### Target mean nearest-neighbour distance for BaGe3SnO9 (P-6c2): scan of biaxial strain in the (10-10) plane

Sought: the biaxial strain in the (10-10) plane at which BaGe3SnO9 (P-6c2) has a mean nearest-neighbour distance of 1.8150 Å, within 0.0008 Å. Calculations with rigid-ion Morse in LAMMPS. Calculations can be run at 0, +1.2, +2.4 and +3.6 % and at no other settings.

Run 1 at +2.4 %: 1.8248 Å. Current value: too high. Because stretching a crystal usually moves its atoms apart, the search moves to +1.2 % and obtains 1.8196 Å. The last two runs, joined by a straight line, put the target near +0.1 %. At 0 %, the closest setting available: 1.8146 Å. That matches 1.8150 Å within tolerance, and the search stops here, after three runs.